Mean nearest-neighbour distance of SiSn (Pmma) as a function of biaxial strain in the (001) plane

Task: find the biaxial strain in the (001) plane at which SiSn (Pmma) has a mean nearest-neighbour distance of 2.4977 Å, within 0.0010 Å. The runs use GFN1-xTB in tblite. Runs are possible only at -1.5, -0.75, 0, +0.75 and +1.5 %.

At -1.5 %, the first run gives 2.4926 Å. The result is too low. Recall that stretching a crystal usually moves its atoms apart. We therefore try 0 % and get 2.5035 Å. From the last two runs, a straight line puts the target at about -0.80 %. The nearest setting is -0.75 %. There we get 2.4981 Å. This is within the tolerance. The search ends.

The table below lists all runs in the order in which they were made.

```
strain (%)  mean nearest-neighbour distance (Å)
-1.5                                     2.4926
0                                        2.5035
-0.75                                    2.4981
```